Calculations with PBEsol in Quantum ESPRESSO were used to find the share of K replaced by Cs at which K3TeH (Pm-3m) has a density of 4.3 g/cm³, within 0.1 g/cm³. No setting other than 0, 33.3, 66.7, 83.3 and 100 % is accessible to the calculations.

At 66.7 %, the first calculation gave 4.0 g/cm³. The result fell short of the target. A second run at 0 % was needed to see which way to move, and it gave 2.8 g/cm³. A straight line through the last two runs reaches the target at about 83 %. The nearest available setting is 83.3 %, which gave 4.3 g/cm³. This meets the tolerance. In total, the search required three runs.